Reaching a target volume per atom for InP (wurtzite) by varying the biaxial strain in the (0001) plane

This section asks which biaxial strain in the (0001) plane gives InP (wurtzite) a volume per atom of 26.46 Å³, within 0.07 Å³. Each run is a Vashishta calculation in LAMMPS. The choice is restricted to the settings -2, -1, 0, +1 and +2 %, since runs are possible at these values only.

A first calculation at -1 % yields 25.51 Å³. It is well established that stretching a crystal usually gives it more volume. With the current value too low, the sensible next choice is 0 %, and it yields 25.84 Å³. A linear estimate through the two most recent results points to about +1.9 %. At +2 %, the nearest setting available, we get 26.51 Å³. Since this lies within the tolerance, no further runs are needed.